For W2Se3S (P-6m2) we seek the strain along [11-20] under uniaxial stress that brings its density to 8.800 g/cm³, allowing a tolerance of 0.008 g/cm³. The calculations are run with PET-MAD-S 1.6+D3(BJ) in UPET 0.3.1. Runs are available at -3, -2, -1 and 0 % only, so the answer must be sought among these settings.

The first run, at −3 %, gives 8.974 g/cm³. Our value is too high at this stage. Since stretching a crystal usually lowers its density, the next setting to try is −1 %, and it gives 8.858 g/cm³. The straight line through the last pair of points crosses the target at about 0.0 %, so the next run is at 0 %, the nearest setting. It yields 8.805 g/cm³. This is within the tolerance, so the search stops here.